Question: which biaxial strain in the (001) plane gives B2AsN (P-4m2) a mean nearest-neighbour distance of 1.7916 Å, to within 0.0010 Å? Runs with the unnamed plane-wave code at the r2SCAN+D3(BJ)-ATM level settle it. The calculations are limited to 0, +0.5, +1 and +1.5 %.

A first calculation at +1.5 % yields 1.7940 Å.

With the value too high and given that stretching a crystal usually moves its atoms apart, the search continues at +1 %: 1.7885 Å.

Between the neighbouring settings +1 % and +1.5 % the result passes 1.7916 Å, but neither lies within tolerance. The best available is +1.5 %, giving 1.7940 Å. A linear estimate places the target at about +1.28 %.